At which biaxial strain in the (001) plane does the effective hole mass of K3SbS4 (Cmc2_1) come to 1.658 mₑ, to within 0.020 mₑ? Calculations with LDA in CP2K are used to answer this. Relaxation of the crystal structures had been carried out beforehand with PBE. Calculations are available only at the following settings: -1, 0, +1 and +2 %.

A first calculation at −1 % returns 1.408 mₑ. At the extreme setting used first, the value was too low. This leaves only the settings on one side to be tried. The run at +1 % gives 1.728 mₑ.

The results at −1 % and +1 % bracket the target. A run at 0 %, which lies between them, yields 1.646 mₑ. This is close enough to the target of 1.658 mₑ to satisfy the tolerance. The search therefore ends, having required three runs.